### Which of the crystals of space group R-3c has the wanted volume per atom

Which of 10 crystals of space group R-3c has a volume per atom of 16.673 Å³, within 0.500 Å³? The volume per atom is calculated for one candidate at a time with PET-OMat-S in UPET 0.3.1.

The mean atomic mass is available for all candidates before the search. The list follows.

| candidate | mean atomic mass (u) |
|---|---|
| LaGaO3 | 51.33 |
| ScGaO3 | 32.54 |
| Zr3O | 72.42 |
| Pd2RuBi3 | 156.81 |
| KBiO3 | 59.21 |
| Rh2O3 | 50.76 |
| Cr2O3 | 30.40 |
| YAlO3 | 32.78 |
| KHgBr3 | 95.88 |
| TeO3 | 43.90 |

Earlier data on crystals of space group R-3c link the mean atomic mass to the volume per atom. A higher mean atomic mass there mostly means a larger volume per atom. This directs the search. The first candidate is YAlO3. Its volume per atom comes out at 10.357 Å³. Below the target. The search turns to KBiO3, whose mean atomic mass is 59.21 u, a higher value. Its result is 15.535 Å³. A straight line through the last two results puts the target at a mean atomic mass of about 65.02 u. Of the candidates left, Zr3O comes nearest, with 72.42 u. It gives 18.026 Å³. This search ends with no crystal found. It used three runs. The wanted mean atomic mass is expected between 59.21 u and 72.42 u, based on the results and the search rule. The candidates not yet computed all fall outside that range. The best result is 15.535 Å³, obtained for KBiO3.